**Solution: choosing the biaxial strain in the (0001) plane that gives W2N (P-31m) its wanted in-plane stress**

The task is to find the biaxial strain in the (0001) plane at which W2N (P-31m) has an in-plane stress of -2.64 GPa, within 0.30 GPa. The runs use PBE in VASP. At settings other than -2, -1, +1 and +2 %, no runs are possible.

The first run, at -2 %, gives -3.70 GPa. So far the result is too low, and more stretching needs more tensile stress. This points to +1 % as the next setting. It gives 2.99 GPa.

Between -2 % and +1 % the result crosses the target, so the next run is at -1 %. It gives -2.83 GPa. Since this lies within the tolerance of the target value, no further runs are needed.